## Selecting a crystal by volume per atom from among crystals of space group I4/mmm

Among 12 crystals of space group I4/mmm, we look for one whose volume per atom lies within 0.8 Å³ of 14.4 Å³. The calculations use the unnamed code at the PBEsol level, one candidate at a time. The mean atomic mass of each candidate is already known and is listed below.

<table>
<tr><th>candidate</th><th>mean atomic mass (u)</th></tr>
<tr><td>CaSe</td><td>60</td></tr>
<tr><td>Ba2Os</td><td>155</td></tr>
<tr><td>BeC2</td><td>11</td></tr>
<tr><td>YNi2B2C</td><td>40</td></tr>
<tr><td>Ca</td><td>40</td></tr>
<tr><td>V</td><td>51</td></tr>
<tr><td>TiH2</td><td>17</td></tr>
<tr><td>Ge</td><td>73</td></tr>
<tr><td>TaAl3</td><td>65</td></tr>
<tr><td>Rh</td><td>103</td></tr>
<tr><td>Sr4P2O</td><td>61</td></tr>
<tr><td>ZrO2</td><td>41</td></tr>
</table>

Earlier results for crystals of space group I4/mmm show that those with a higher mean atomic mass mostly have a larger volume per atom, and this guides the choice of the next candidate.

We begin with Ba2Os, which gives 31.1 Å³. As the value exceeds the target, a crystal with a lower mean atomic mass is chosen next. This is Rh, at 103 u, and the result is 14.8 Å³. The value is close enough to 14.4 Å³, so this is the crystal required.